# Finding the thickness of a film with (001) faces that gives MgO (rock salt) a desired minimum direct gap

We want to find the thickness of a film with (001) faces at which MgO (rock salt) has a minimum direct gap of 3.615 eV, to within 0.010 eV, using PBE calculations in ABINIT 10.8.3. Calculations are available only at the following settings: 4.2, 8.5, 12.7 and 17 Å.

At 4.2 Å, the first run gives 3.313 eV.

The opening run was placed at the edge of the range of settings. Its result fell short of the target, which leaves only the settings on one side to explore. Moving to 12.7 Å gives 3.621 eV.

This is within the tolerance, so the search ends here after two runs.